# Which biaxial strain in the (001) plane puts the net spin moment per atom of Co3SnC (Pm-3m) where we want it

The question is at which biaxial strain in the (001) plane the net spin moment per atom of Co3SnC (Pm-3m) reaches 0.338 μB, within 0.004 μB. I answered it with PBE calculations in VASP 6.6.1. For this one, runs can be done at -2.4, -1.2, 0, +1.2 and +2.4 % and nowhere in between.

I started at +2.4 %, which gives 0.390 μB. Too high on the first try, and that try was already at one end of the range. So the remaining candidates all lie on one side, and the next run uses +1.2 %, giving 0.380 μB. The linear estimate through the last two runs is about −3.8 %. Running the nearest setting, −2.4 %, gives 0.302 μB. Fitting a straight line to the last two runs suggests −0.7 %. The closest setting on offer is −1.2 %, and the result is 0.337 μB. That meets the target within the tolerance, and the search ends here.